# WC (WC type): reaching a target mean nearest-neighbour distance by varying the biaxial strain in the (0001) plane

The question here is at which biaxial strain in the (0001) plane the mean nearest-neighbour distance of WC (WC type) reaches 2.24 Å, within 0.01 Å. Calculations with PBE in Quantum ESPRESSO answer it. Keep in mind that we can only run the calculations at -1.5, 0, +1.5 and +3 %, so the answer has to be one of those settings.

I started at 0 %, which gives 2.21 Å.

The current result is too low, and stretching a crystal usually moves its atoms apart. Putting those two together, the next setting to try was +3 %. It gave 2.24 Å.

This result is within the tolerance, which ends the search.